The density of states at the Fermi level across crystals that contain yttrium and how to locate a target value

Which of these 8 crystals that contain yttrium has a density of states at the Fermi level of 0.383 states/eV per atom, within 0.020 states/eV per atom? We calculate the density of states at the Fermi level with PBEsol in Quantum ESPRESSO, one candidate at a time.

Here are the candidates together with their known mean atomic mass.

| candidate | structure | mean atomic mass (u) |
|---|---|---|
| YZr3HfAlN2 | P3m1 | 74.5 |
| YInN2 | P4/mmm | 57.9 |
| YB6 | Pm-3m | 22.0 |
| YAl2Si2 | P-3m1 | 39.8 |
| YAlInSb3 | I4mm | 99.3 |
| YAlInAs3 | I4mm | 75.9 |
| YAlInP3 | I4mm | 53.9 |
| LaYPt4Si4 | P4mm | 112.0 |

Earlier results for crystals that contain yttrium show that those with a higher mean atomic mass mostly have a higher density of states at the Fermi level. We use this to guide the choice.

1. Our first calculation is for YAl2Si2, with a result of 0.319 states/eV per atom.
2. Too low. We therefore choose YAlInP3, with a higher mean atomic mass of 53.9 u, and obtain 0.371 states/eV per atom.

At 0.371 states/eV per atom, YAlInP3 meets the target of 0.383 states/eV per atom, and the search ends after two runs.